Using VASP with PBEsol, we look for the share of Sn replaced by Ge at which the lattice parameter a of SnO2 (Pbcn) comes to 4.74 Å, to within 0.02 Å. Runs are possible only at 0, 25, 50, 75 and 100 %.

Starting at 100 % yields 4.33 Å. Starting from an extreme setting gave a value that was too low. That leaves settings on one side only, and 75 % comes next, with a result of 4.44 Å. From the last two results, a straight line suggests roughly 7 %. The nearest choice is 0 %, which gives 4.75 Å. The target of 4.74 Å is met within the tolerance, and the search is complete after three runs.